Target: a lattice parameter a of 4.092 Å for PdTe2 (CdI2 type), with a tolerance of 0.004 Å. We vary the pressure and calculate each case with rVV10 in VASP. The available runs are at 0, 1.5, 3 and 6 GPa only.

We start at 6 GPa and get 4.058 Å. We are too low at the moment. We know that pressure usually shortens the lattice parameters. That points to 3 GPa, which gives 4.095 Å. That is inside the tolerance. No further runs are needed.